This workflow looks for the biaxial strain in the (001) plane that brings the density of BaZrO3 (cubic perovskite) to 5.923 g/cm³, with a tolerance of 0.020 g/cm³. The calculations use PBE in VASP 6.6.1. The set of settings for which runs can be carried out is fixed to 0, +1.5, +3 and +4.5 %.

At 0 %, the first calculation gives 6.042 g/cm³. So far the value is too high. It is known that stretching a crystal usually lowers its density, and this points to +1.5 % as the next setting. The run there returns 5.910 g/cm³. That is close enough to the target of 5.923 g/cm³, and the search stops after two runs.